## Finding the pressure that gives SrMgZrHfO6 (Pmm2) the lattice parameter a we want

At what pressure does the lattice parameter a of SrMgZrHfO6 (Pmm2) reach 5.725 Å, to within 0.006 Å? In this example we answer that question with PBEsol calculations in VASP 6.6.1. Only the following settings are available for the runs: 0, 2, 4 and 8 GPa.

The first run, at 0 GPa, gives 5.782 Å.

At the moment the value is too high. It helps to recall that pressure usually shortens the lattice parameters. Following this, we choose 4 GPa, and the result is 5.726 Å. This is near enough to 5.725 Å, so we stop after two runs.